This study searches 8 films that contain oxygen for an ionisation energy of 8.109 eV within 0.100 eV. Each candidate is evaluated in turn with PBE+D3(BJ) as implemented in VASP 6.6.1. The crystal structures had previously been relaxed with PBE. Earlier calculations provide the band gap for every candidate, as summarised in the following table.

```
candidate       crystal structure    film  band gap (eV)
MgZnO2(11-20)                R-3m   7.6 Å           0.83
Ge2N2O(010)                Cmc2_1   5.8 Å           1.42
Bi2TeO2(101)               I4/mmm  11.5 Å           0.57
LaAgSO(100)                P4/nmm   4.1 Å           1.43
SnSiO4(110)              I4_1/amd   7.0 Å           1.68
GeO2(0001)                 P3_221   9.6 Å           3.45
ZnO(10-10)               wurtzite   5.7 Å           1.30
MgZn2O3(11-20)               P3m1   8.2 Å           1.65
```

In the case of films that contain oxygen, earlier work shows that a larger band gap is largely associated with a higher ionisation energy, and the search is steered accordingly. The initial calculation, for Ge2N2O(010), returns an ionisation energy of 6.405 eV. Since the result lies below the target, the next candidate should have a larger band gap. The choice is SnSiO4(110) (1.68 eV), giving 7.848 eV. The result is below the target, so GeO2(0001), with a larger band gap of 3.45 eV, is calculated next and gives 8.268 eV. On the basis of the results obtained and the rule guiding the search, the sought crystal is expected to have a band gap between 1.68 eV and 3.45 eV. None of the remaining untested candidates falls within this interval, and the search therefore ends without a match after three runs. The closest result was obtained for GeO2(0001), at 8.268 eV.